The pressure at which the density of Sr2TiPbO6 (Amm2) reaches 6.7 g/cm³, within 0.1 g/cm³, is determined from PBE calculations performed with VASP. The accessible settings were limited to 0, 3, 6, 9 and 12 GPa, and no intermediate values were considered.

At 0 GPa, a value of 6.0 g/cm³ is obtained.

6 GPa was tried next, because the value so far was too low and pressure raises the density. It gave 6.4 g/cm³.

The change was in the correct direction yet insufficient. A run further along, at 9 GPa, yields 6.5 g/cm³.

Linear estimation based on the last two runs gives a setting of about 15.0 GPa. The run at 12 GPa, the closest available, results in 6.7 g/cm³.

The result falls within the tolerance, and the search was terminated at this point.